This workflow searches 9 crystals that contain phosphorus for one whose density equals 3.3 g/cm³ to within 0.2 g/cm³, calculating candidates one after another with rev-vdW-DF2 in Quantum ESPRESSO 7.5. The following table lists the known mean atomic mass of each candidate.

```
candidate   structure  mean atomic mass (u)
B6PN5           P-6m2                 13.82
CdSnP2S6          R-3                 48.54
B3PN2             R32                 15.24
GaB3PN3         P-6m2                 21.89
GaP          P6_3/mmc                 50.35
W4PBr            P4mm                141.04
NbTl3P2Cl2       Fmm2                104.86
AlB7P8           Pmm2                 21.90
SiP              R-3m                 29.53
```

Since, among crystals that contain phosphorus, the density has mostly been higher where the mean atomic mass is higher, the workflow takes this into account when choosing the next candidate.

Beginning with GaB3PN3, the workflow obtains a density of 2.7 g/cm³. This is too low, so the next candidate should have a higher mean atomic mass. The choice is SiP, whose mean atomic mass is 29.53 u, and it gives 2.4 g/cm³. Contrary to the rule of thumb, SiP lands further from the target, so the mean atomic mass cannot be the only factor. The search goes on. With the last result too low, CdSnP2S6 is chosen next for its higher mean atomic mass of 48.54 u. Its calculation gives 3.5 g/cm³. This crystal satisfies the target within the tolerance, which ends the search after three runs.